In this exercise I search 10 crystals that contain magnesium for a Young's modulus of 76.96 GPa, within 7.00 GPa, calculating one candidate at a time with PBE in VASP 6.6.1.

The table below lists the formation energy of each candidate, taken from earlier calculations.

<table>
<tr><th>candidate</th><th>formation energy (eV/atom)</th></tr>
<tr><td>MgZn3O4 (Pm-3m)</td><td>-1.6530</td></tr>
<tr><td>MgZnO2 (P3m1)</td><td>-2.0519</td></tr>
<tr><td>MgTiB2O6 (R-3)</td><td>-2.6927</td></tr>
<tr><td>Mg5Te2SeS2 (I-4m2)</td><td>-1.1336</td></tr>
<tr><td>MgS2 (R-3m)</td><td>-0.8376</td></tr>
<tr><td>Mg4Al6SO12 (I-43m)</td><td>-2.8425</td></tr>
<tr><td>Mg2HfGeO6 (R3)</td><td>-2.6357</td></tr>
<tr><td>MgCdS2 (R3m)</td><td>-1.0217</td></tr>
<tr><td>Mg3CdTe2Se2 (Cmm2)</td><td>-0.9160</td></tr>
<tr><td>MgPdO2 (Pmna)</td><td>-1.5105</td></tr>
</table>

Among crystals that contain magnesium, earlier results show that a higher formation energy mostly comes with a lower Young's modulus. So I use the formation energy to decide which candidate to try.

I start with Mg3CdTe2Se2. The calculation gives 37.88 GPa.

Too low. The next candidate should have a lower formation energy, so I pick MgPdO2 (-1.5105 eV/atom), which gives 96.58 GPa.

By a straight line through the two latest results, the target should lie at a formation energy near -1.3118 eV/atom. The remaining crystal closest to this is Mg5Te2SeS2 (-1.1336 eV/atom). Its result is 40.94 GPa.

At this point I have to report that the search found nothing. From the rule I followed and the results collected, the formation energy of the wanted crystal should lie between -1.5105 eV/atom and -1.1336 eV/atom. No candidate still on my list has a formation energy in that range. For comparison, the closest result was MgPdO2's, 96.58 GPa.